We want the biaxial strain in its plane at which Hf6TeSeS10 (single layer) has a band gap of 1.83 eV. A deviation of up to 0.03 eV is acceptable. The calculations use GLLB-SC in GPAW. The crystal structures were relaxed beforehand with PBE. Only the settings 0, +1, +2 and +3 % are open to us.

The starting point is +1 %. There the value is 1.65 eV.

Too low so far. We cannot yet tell which way to move. The second run, at +2 %, yields 1.82 eV. The result is close enough to 1.83 eV. The search is complete after two runs.